Among 11 crystals that contain niobium, the search looks for a density of 8.943 g/cm³, within 0.200 g/cm³. Each candidate is calculated in turn with PET-OMat-S in UPET.

Known mean atomic masses of the candidates:

```
candidate,structure,mean atomic mass (u)
TaNbVN3,P-6,61
Ti2NbAl8,Cm,37
Nb4C3,R-3m,58
NbAlCo,Amm2,60
TiNbO4,P-4m2,34
TaNb2Al7Co2,Cm,56
NbFeCo3Cu3,P-4m2,65
Nb3CN2,I4/mmm,53
NbSi2,P6/mmm,50
TaNbGa6,P4/mmm,87
NbMoS4,Cmmm,53
```

The choice is guided by earlier results for crystals that contain niobium: where the mean atomic mass is higher, the density is mostly higher as well. For NbMoS4, the first candidate, the result is 4.495 g/cm³. Too low. Next comes TaNbGa6, with a higher mean atomic mass of 87 u, giving 8.944 g/cm³. That matches the target of 8.943 g/cm³, so this is the crystal sought. The search ends after two runs.